Step by step: reaching a chosen mean nearest-neighbour distance in HfTa2C3 (P-3m1) by changing the biaxial strain in the (0001) plane

Here we search for the biaxial strain in the (0001) plane that gives HfTa2C3 (P-3m1) a mean nearest-neighbour distance of 2.2311 Å, with a tolerance of 0.0020 Å, by running PBE calculations in GPAW 26.7.0. Runs are available at -3.6, -2.4, -1.2 and 0 % and at no other settings.

We start at 0 % and get 2.2566 Å. Our current value is too high. Because stretching a crystal usually moves its atoms apart, the next run uses -1.2 %, and the result is 2.2438 Å. A straight line through the last two runs reaches the target at about -2.4 %. The nearest available setting is -2.4 %, which gives 2.2313 Å. This result is close enough to the target, so the search stops after three runs.